Screening films with (010) faces for a target band gap

Which of the 10 films with (010) faces reaches a band gap of 1.327 eV, within 0.100 eV? To answer this, PBEsol calculations in Quantum ESPRESSO 7.5 are run for one candidate at a time. Listed below is the mean nearest-neighbour distance of every candidate, as obtained in earlier calculations.

| candidate | crystal structure | film | mean nearest-neighbour distance (Å) |
|---|---|---|---|
| TiNbSi2(010) | Immm | 8.9 Å | 2.569 |
| ZrTiO4(010) | P2_1/m | 3.6 Å | 1.879 |
| GaPN2O(010) | Cm | 13.2 Å | 1.642 |
| TiWAsP(010) | Imm2 | 5.0 Å | 2.413 |
| ZrO2(010) | P2_1/c | 10.4 Å | 2.033 |
| ZnBeHgTe3(010) | Cm | 4.3 Å | 2.463 |
| ZnCd2SeS2(010) | Imm2 | 6.1 Å | 2.391 |
| Pt2SiGe(010) | Pmc2_1 | 12.0 Å | 2.405 |
| AlIn2P3(010) | Imm2 | 18.2 Å | 2.422 |
| Pd3P(010) | Pnma | 7.4 Å | 2.282 |

Earlier results for films with (010) faces show that those with a larger mean nearest-neighbour distance mostly have a smaller band gap, and this guides the choice. First in line is TiWAsP(010), whose band gap is 0.000 eV. Too low. Next comes ZrTiO4(010), whose mean nearest-neighbour distance is smaller, at 1.879 Å, and its result is 3.603 eV. From a linear estimate through the last two results, the target lies near a mean nearest-neighbour distance of 2.216 Å. The closest remaining candidate is Pd3P(010), at 2.282 Å, which gives 0.000 eV. A straight line through the last two results puts the target at a mean nearest-neighbour distance of about 2.134 Å. Of those left, ZrO2(010) comes nearest (2.033 Å), and it gives 2.093 eV. No remaining candidate has a mean nearest-neighbour distance between 2.033 Å and 2.282 Å, which is where the results so far and the guiding rule put the wanted crystal. The search therefore ends without finding it. The nearest value was 2.093 eV, obtained for ZrO2(010).